Target: a longitudinal speed of sound of 6.318 km/s, within 0.200 km/s. Candidates: 12 crystals that contain titanium. Each is calculated in turn with PBEsol in GPAW.

The following table gives each candidate with its mean atomic mass, known beforehand.

```
candidate,structure,mean atomic mass (u)
TiSiO4,Cmmm,23.3
Ti3GaC2,P6_3/mmc,39.6
TiPdGe,half-Heusler,75.6
TiH2,I4/mmm,16.6
BaSrZrTiO6,F-43m,46.0
Ti3VN4,Pm-3m,31.3
Ti3Ga,P6_3/mmc,53.3
TiGeO4,Cmmm,30.7
TiAl,P4/mmm,37.4
Ti3Nb3SiGe2,P-62m,66.2
TiNi3,Cu3Au type,56.0
TiTaGe2,R-3m,93.5
```

Earlier results for crystals that contain titanium show a trend. Those with a higher mean atomic mass mostly have a lower longitudinal speed of sound. This guides the choice of candidates.

1. The search starts with TiGeO4. The calculated longitudinal speed of sound is 8.800 km/s.
2. The last result is too high. A crystal with a higher mean atomic mass is next. This is Ti3Nb3SiGe2, with a mean atomic mass of 66.2 u. It gives 6.535 km/s.
3. The target should lie near a mean atomic mass of 69.6 u, by a straight line through the last two results. TiPdGe has 75.6 u, the nearest value left. The calculation gives 5.521 km/s.

Outcome: no crystal found. Range expected for the mean atomic mass: 66.2 u to 75.6 u. This range follows from the results so far and the search rule. No untried candidate lies within it. Closest result: 6.535 km/s, obtained for Ti3Nb3SiGe2. Runs made in total: three runs.